### SiO2 (P3_121): finding the biaxial strain in the (0001) plane that gives the wanted density

Target: a density of 2.54 g/cm³ for SiO2 (P3_121), within 0.01 g/cm³. To get there, the biaxial strain in the (0001) plane is changed and each run is calculated in UPET 0.3.1 with PET-OMat-S. Calculations are limited to -2.4, -1.6, -0.8 and 0 %.

At 0 % the result is 2.50 g/cm³. Current value too low. As stretching a crystal usually lowers its density, -1.6 % is the setting to try now. It gives 2.57 g/cm³.

A straight line through the last two runs reaches the target at about -0.91 %. The nearest available setting is -0.8 %, which gives 2.54 g/cm³. That is within the tolerance of the target, so the search stops here.